Question: which share of S replaced by Se brings the Young's modulus of ScS (rock salt) to 116 GPa, within 2 GPa? Method: PET-OMAD-S in UPET. The choice of setting is limited to 0, 25, 50, 75 and 100 %.

The search starts at 50 %. The result there is 125 GPa. The value lies above the target. A second point is needed. At 25 %, the result is 138 GPa.

A straight line through the last two runs reaches the target at about 67 %. The nearest available setting is 75 %. It gives 115 GPa. That is within the allowed distance from 116 GPa. The search is complete.